The task: find, among 14 crystals that contain hafnium, one with a band gap of 4.0 eV, to within 0.2 eV. Each candidate is calculated separately with PBEsol in GPAW 26.7.0. Geometry: relaxed with LDA before the calculations shown here. Each candidate has a known mean atomic mass, as follows:

| candidate | structure | mean atomic mass (u) |
|---|---|---|
| Hf2Nb3N5 | P-6m2 | 70.6 |
| Zr2HfO6 | Immm | 50.8 |
| Hf2TiNbO8 | Cmm2 | 52.1 |
| SrHfGa10Fe2 | Pmmm | 76.8 |
| Hf3TiN4 | Pm-3m | 79.9 |
| ZrHfO4 | Cmmm | 55.6 |
| HfGeO4 | Cmmm | 52.5 |
| HfMn2 | P6_3/mmc | 96.1 |
| ZrHfGe2O6 | P4/mmm | 51.1 |
| HfSiC2 | P3m1 | 57.6 |
| HfSiO4 | I4_1/amd | 45.1 |
| HfNbPb2O6 | P4/mmm | 78.2 |
| HfO2 | rutile | 70.2 |
| SrCaHf2O6 | Amm2 | 58.1 |

For crystals that contain hafnium, a higher mean atomic mass mostly means a smaller band gap. We use this to choose the next candidate. The first candidate is HfMn2. Its band gap comes out at 0.0 eV. Below the target. Next candidate: HfO2, with a lower mean atomic mass of 70.2 u. Result: 4.0 eV. So this is the crystal we were looking for.